## Locating, among crystals of space group P-1, a crystal of given minimum direct gap

The question here is which of 9 crystals of space group P-1 has a minimum direct gap of 3.9 eV, to within 0.2 eV. I calculated the minimum direct gap of the candidates one after another with HSE06@PBE, using GPAW. The crystal structures were relaxed beforehand with PBEsol. The following table lists the mean atomic mass, already known for every candidate.

```
candidate,mean atomic mass (u)
Ca2MgAs2H4O10,22
In2PO5,43
La3GeI5,125
Ca2MgSb2H4O10,27
La3CI5,118
Ca2MgBi2H4O10,36
Ca2MgP2H4O10,17
SrC2,37
Na4TeO5,30
```

The choice of candidates was guided by earlier results for crystals of space group P-1, in which a higher mean atomic mass was mostly accompanied by a smaller minimum direct gap. The first candidate was Ca2MgAs2H4O10, for which I obtained a minimum direct gap of 6.0 eV. With the result too high, I selected In2PO5, which has a higher mean atomic mass of 43 u. It yielded 3.6 eV. Drawing a straight line through the two most recent points, I expect the target at a mean atomic mass of roughly 40 u. I therefore calculated SrC2, whose mean atomic mass of 37 u is the closest left, and obtained 3.8 eV. The crystal thus meets the criterion, and the search was complete after three runs.